**Setting the static permittivity of BaPb3O4 (I4mm) through the strain along [100] under uniaxial stress**

The static permittivity of BaPb3O4 (I4mm) should reach 17.46, within 0.09. The strain along [100] under uniaxial stress needed for this is found from r2SCAN calculations in the unnamed plane-wave code. Calculations are available only at the following settings: -0.75, 0, +0.75 and +1.5 %.

The first run, at -0.75 %, gives 15.65.

A value that is too low at an extreme setting leaves one direction open. The search moves to 0 %, which gives 16.19.

Drawing a straight line through the last two results puts the target near +1.76 %. At +1.5 %, the nearest setting, the value is 17.44.

The result meets the target of 17.46 within the tolerance, so no further run is needed. The search took three runs.